**Reaching a chosen strain normal to the plane in CoN (zinc blende) by adjusting biaxial strain in the (110) plane**

Our aim is to tune the biaxial strain in the (110) plane until the strain normal to the plane of CoN (zinc blende) equals 2.62 % within 0.30 %, with every step computed using PBEsol in GPAW. A run is possible at each of -2, -1, +1 and +2 %, and these are the only settings we can use.

At -1 %, the initial run gives a value of 1.38 %. The result up to this point is too low. It is known that a crystal that is stretched in a plane usually gets thinner across it, so the setting has to be shifted accordingly, and with -2 % the calculation gives 2.80 %.

The result is close enough to the target value of 2.62 % to fall within the tolerance, and the search is complete after two runs. If we interpolate between the calculated points, the value of exactly 2.62 % corresponds to roughly -1.87 %.